At which pressure does Ir (fcc) have a Drude plasma energy of 10.573 eV, to within 0.010 eV? Calculations with PBE in SIESTA are used to answer this. At present, the calculations can be carried out at 0, 2.5, 5 and 10 GPa only.

Starting at 0 GPa, the calculation gives 10.441 eV. Too low at the extreme setting means the remaining settings are all on one side. The next run uses 2.5 GPa and returns 10.518 eV. From the last two runs, a straight line puts the target at about 4.3 GPa. Closest to that is 5 GPa, with a result of 10.577 eV. With this result inside the tolerance, no further runs are needed.

Below, the runs described in this report are given in the order in which they were performed.

```
pressure (GPa)  Drude plasma energy (eV)
0                                 10.441
2.5                               10.518
5                                 10.577
```